Goal: find, among 10 sheets that contain iodine, one with an electron affinity of 4.012 eV (±0.070 eV). Each candidate is calculated in turn with LDA in GPAW. The crystal structures used here were relaxed with PBE+D3(BJ) first.

The band gap of every candidate is already known from previous calculations:

| candidate | form | band gap (eV) |
|---|---|---|
| LiInI2Br2 | 2 layers | 1.5 |
| CdPbI4 | 2 layers | 2.2 |
| CdI2 | 2 layers | 2.3 |
| BiSbSe2I2 | 2 layers | 1.3 |
| SnPb3I8 | 2 layers | 2.0 |
| YBiI6 | 2 layers | 2.9 |
| NbIBrO | single layer | 0.7 |
| YIO | single layer | 3.4 |
| MgI2 | 2 layers | 3.6 |
| MgZnI4 | single layer | 1.9 |

Going by past results for sheets that contain iodine, those with a larger band gap mostly show a smaller electron affinity, and the candidate is chosen accordingly.

NbIBrO goes first and gives an electron affinity of 4.720 eV. Too high. A larger band gap should help, so LiInI2Br2 (1.5 eV) comes next and yields 5.183 eV. The result of LiInI2Br2 moved away from the target, so the band gap is only part of the picture. Since the value is too high, the next candidate is YBiI6, whose band gap is larger (2.9 eV). Result: 3.795 eV. Too low. A smaller band gap should help, so the next candidate is CdI2, with a band gap of 2.3 eV. It gives 4.002 eV. It matches 4.012 eV, which ends the search after four runs.